The task here is to find the pressure at which TlPbI2Cl (P4/mmm) has a mean nearest-neighbour distance of 3.144 Å, allowing 0.008 Å either way. The calculations use PET-MAD-S 1.6 in UPET 0.3.1. For this question, I am limited to 0, 1.5, 3 and 4.5 GPa.

A run at 0 GPa comes first, and it yields 3.206 Å. My result is too high at this point. Since pressure usually brings the atoms closer together, the next setting should be 1.5 GPa. It gives 3.140 Å. This result lies within the tolerance of the target value, so no further run is needed. Interpolating between the runs, I would reach exactly 3.144 Å at about 1.41 GPa.